# Finding the biaxial strain in the (111) plane at which CuPd (CsCl type) reaches a wanted volume per atom

We look for the biaxial strain in the (111) plane at which CuPd (CsCl type) has a volume per atom of 12.97 Å³ (to within 0.01 Å³), using PBEsol in CP2K 2026.2. Runs can be performed at -1.5, -1, -0.5 and 0 %, but not at any intermediate setting.

Starting at 0 %, we obtain 13.14 Å³.

Given that stretching a crystal usually gives it more volume, we step from a result that is too high to -1 %. There we find 12.98 Å³.

That result meets the target of 12.97 Å³ within the tolerance, and we stop after two runs.